Among 12 crystals that contain selenium, I looked for one with a minimum direct gap of 3.35 eV, within 0.10 eV, calculating one at a time with PBE0 in PySCF 2.15.1. For the geometries, I used structures relaxed with PBEsol.

Below is the mean atomic mass of each candidate, which was known beforehand.

\begin{tabular}{lr}
\hline
candidate & mean atomic mass (u) \\
\hline
Pb3Se2S (Immm) & 135.3 \\
BaTiSe3 (P3m1) & 84.4 \\
Pb2SeS (R-3m) & 131.4 \\
ZnCdSe2 (P-4m2) & 83.9 \\
TaCu3Se2S2 (Cmm2) & 74.2 \\
HgCdSe2 (P-4m2) & 117.7 \\
In2CdSe4 (P-42m) & 94.0 \\
BaSe (rock salt) & 108.2 \\
Cd2TeSe (R3m) & 107.8 \\
Ag2Se (Pn-3m) & 98.2 \\
NbCu3Se4 (P-43m) & 74.9 \\
Li2Se (antifluorite) & 31.0 \\
\hline
\end{tabular}

To choose, I relied on what earlier results show for crystals that contain selenium: where the mean atomic mass is higher, the minimum direct gap is mostly smaller.

1. Starting with Li2Se, I got a minimum direct gap of 5.15 eV.
2. To bring the value down, I chose TaCu3Se2S2, with a higher mean atomic mass of 74.2 u, and it gave 3.81 eV.
3. The last two results, joined by a straight line, point to a mean atomic mass of about 89.0 u. Among those left, BaTiSe3 is closest with 84.4 u. Its result was 1.98 eV.
4. A straight line through the last two results puts the target at a mean atomic mass of about 76.8 u. Of the candidates left, NbCu3Se4 comes nearest (74.9 u), and it gave 3.34 eV.

This one fits, and the search ended after four runs.